Screening crystals of space group P3m1 that contain sulfur for a chosen bulk modulus

The question was which of 13 crystals of space group P3m1 that contain sulfur came to a bulk modulus of 66.05 GPa, within 0.90 GPa. Candidates were calculated one after the other with PBEsol in VASP 6.6.1. Values of mean nearest-neighbour distance from earlier calculations, one per candidate:

| candidate | mean nearest-neighbour distance (Å) |
|---|---|
| Hg4TeSe2S | 2.640 |
| Hg4Se3S | 2.618 |
| MgCd3Se2S2 | 2.535 |
| Cd6SeS5 | 2.536 |
| MgZn3S4 | 2.334 |
| MgZn2HgS4 | 2.376 |
| Zn2CdHgSe2S2 | 2.406 |
| Cd3HgSe2S2 | 2.571 |
| Be3HgSeS3 | 2.166 |
| Mg6TeSe3S2 | 2.526 |
| Mg2Zn2TeS3 | 2.419 |
| Cd5HgSe3S3 | 2.571 |
| Zn2TeS | 2.402 |

For crystals of space group P3m1 that contain sulfur, earlier results showed mean nearest-neighbour distance and bulk modulus moving in opposite directions: where the mean nearest-neighbour distance was larger, the bulk modulus was mostly lower. The candidates were chosen accordingly. Started with Zn2CdHgSe2S2, which gave 62.23 GPa. Result too low. Moved to a smaller mean nearest-neighbour distance with MgZn3S4 (2.334 Å): 72.46 GPa. Fitting a straight line to the last two results pointed to a mean nearest-neighbour distance of about 2.379 Å. Next was MgZn2HgS4, with 2.376 Å, the nearest available. Result: 66.57 GPa. Its result lay within the tolerance, so this was the crystal looked for. The search ended after three runs.